This search covers 9 films with (010) faces and targets a maximum atomic spin moment of 2.88 μB within 0.10 μB. The maximum atomic spin moment is calculated for each candidate in turn, with LDA in VASP. Earlier calculations give the density of states near the Fermi level of each candidate, listed below.

```
candidate	crystal structure	film	DOS within 0.2 eV of the Fermi level (states/eV per atom)
Li3AlFeCoO6(010)	–	8 Å, Fe at the surface	0.40
Li2CuO2(010)	Immm	7.2 Å	0.19
FeNiB2(010)	Amm2	8.4 Å	0.61
MnNiP(010)	Pnma	6.9 Å	0.85
TiVO4(010)	Cmmm	12.9 Å	0.40
Mn3SeS2(010)	Immm	7.3 Å	0.92
FeCo2Pt(010)	C2/m	5.2 Å	1.24
Li3AlCoNiO6(010)	–	8 Å, Ni at the surface	0.33
FeCoNi(010)	Imm2	5.2 Å	1.39
```

For films with (010) faces, earlier results suggest that the maximum atomic spin moment is mostly larger where the density of states near the Fermi level is higher, and the search follows this trend.

The first result, for MnNiP(010), is 2.23 μB. The result is below the target. Next is FeCo2Pt(010), with a higher density of states near the Fermi level of 1.24 states/eV per atom, giving 2.83 μB. This crystal fits the search, and no further candidates need to be checked.